**A worked search: matching a target change in volume per atom among point defects in crystals that contain nitrogen**

The task is to pick, from 12 point defects in crystals that contain nitrogen, the one whose change in volume per atom is 1.2 % within 0.3 %. We work through the candidates one by one, using CHGNet 0.3.0 in the chgnet package. Earlier calculations give the distance to the site's neighbours for every candidate, as shown in the following table.

| candidate | crystal structure | defect | mean distance to neighbours (Å) |
|---|---|---|---|
| ZrHfTiN3 | Imm2 | C-doped, cell of 30 atoms | 2.228 |
| SiGe5N8 | Pm | Ce-doped, cell of 28 atoms | 2.181 |
| Y3ScAl4In4N12 | P3m1 | S-doped, cell of 24 atoms | 2.568 |
| Sc5In2N7 | R-3m | 6.67% Ti | 2.171 |
| Ge3Sn3N8 | R-3m | Cr-doped, cell of 28 atoms | 1.936 |
| ScGa5N6 | R3 | P-doped, cell of 24 atoms | 2.305 |
| CaGaN | P4/nmm | 25% Zn | 1.902 |
| Ga5InN6 | Pm | 8.33% C | 1.972 |
| Sc3AlInN5 | Cm | Ti-doped, cell of 30 atoms | 2.163 |
| AlGa2N3 | P3m1 | C-doped, cell of 48 atoms | 1.944 |
| Fe3N | P6_322 | 16.7% C | 1.911 |
| MgGeN2 | P3m1 | O-doped, +1.6% biaxial strain in the (0001) plane, cell of 36 atoms | 1.853 |

Earlier results tell us something helpful about point defects in crystals that contain nitrogen: those with a larger distance to the site's neighbours mostly have a larger change in volume per atom. We let this guide the search.

Our first calculation is for Fe3N with 16.7% C, with a result of 0.2 %.

Since the value falls short, we look for a larger distance to the site's neighbours. Ga5InN6 with 8.33% C has 1.972 Å, and its result is 1.3 %.

This crystal matches the target closely enough, and the search is complete.